### Which share of Sn replaced by Zr gives the target density for KLaSn2O6 (P4/mmm)

I wanted to find the share of Sn replaced by Zr at which KLaSn2O6 (P4/mmm) had a density of 5.7 g/cm³, to within 0.1 g/cm³, and ran PBE calculations in the unnamed plane-wave code to find it. Only the settings 0, 25, 50, 75 and 100 % were available for runs, so I could not check anything in between.

Starting at 100 %, I got 5.3 g/cm³. The result from the first run, made at an end setting, was too low. Because no setting existed past that end, the search could only continue in one direction, and 75 % gave 5.5 g/cm³. A linear estimate from the previous two points gave about 50 %. I ran the nearest available setting, 50 %, which gave 5.7 g/cm³. Since that was close enough to 5.7 g/cm³, no further runs were needed.